# Finding a crystal with a chosen band gap among crystals that contain gallium

Which of these 13 crystals that contain gallium has a band gap of 0.650 eV, within 0.080 eV? I calculate the band gap one candidate at a time, with PBEsol in GPAW 26.7.0. Before computing the values, I relaxed the structures with PBE. I already have the mean atomic mass for each candidate. It is listed here:

\begin{tabular}{lrr}
\hline
candidate & structure & mean atomic mass (u) \\
\hline
HfGa5Co & P4/mmm & 83.7 \\
AlGaIn4AsP5 & Cm & 65.5 \\
Al2GaInSb4 & Cm & 90.7 \\
Ga3InN4 & Cm & 47.5 \\
GaInP2 & P-4m2 & 61.6 \\
AlGa2InP4 & Cm & 50.6 \\
GaTlSeS & P4/mmm & 96.3 \\
Al3GaIn2P2N4 & P1 & 41.5 \\
Al2GaN3 & P-3m1 & 27.6 \\
Al3Ga2Ni5 & P4/mmm & 51.4 \\
AlGaN2O8 & C2 & 21.1 \\
GaInSbAs & R3m & 95.3 \\
TaGaSn2O6 & P4/mmm & 58.4 \\
\hline
\end{tabular}

I rely on a trend seen in earlier results for crystals that contain gallium: a higher mean atomic mass usually means a smaller band gap.

I start with TaGaSn2O6. Its band gap comes out at 1.477 eV. Too high. Moving to a higher mean atomic mass, the next choice is HfGa5Co (83.7 u), which yields 0.000 eV. A straight line through the last two results puts the target at a mean atomic mass of about 72.6 u. Of those left, AlGaIn4AsP5 comes nearest, at 65.5 u. It gives 0.549 eV. The last two results, joined by a straight line, point to a mean atomic mass of about 62.2 u. I pick GaInP2, at 61.6 u, and get 0.705 eV. This crystal fits, which ends the search.